# Search among crystals of three elements for a given minimum direct gap

The task is to find, among 8 crystals of three elements, one with a minimum direct gap of 0.38 eV within 0.06 eV. Candidates are calculated one by one with MS2 in VASP 6.6.1.

Each candidate's mean nearest-neighbour distance, as found in earlier calculations, appears in the table below.

```
candidate  structure  mean nearest-neighbour distance (Å)
Zr3Si5C8         P-4                               1.9521
KMgBi         P4/nmm                               3.2202
InAlN2           R3m                               1.9467
KNbO3           Amm2                               2.1020
TiSnO3          Amm2                               1.9447
In2AsP           R3m                               2.5792
Ga2SbP         P-4m2                               2.4572
Zn2SeS         P-4m2                               2.3658
```

Earlier results for crystals of three elements show that those with a larger mean nearest-neighbour distance mostly have a smaller minimum direct gap. This guides the choice among the candidates. The search starts with TiSnO3, which gives 1.80 eV. To lower the result, a crystal with a larger mean nearest-neighbour distance is taken: In2AsP (2.5792 Å). Its result is 0.41 eV. This crystal meets the target of 0.38 eV within the tolerance and is the one that was looked for.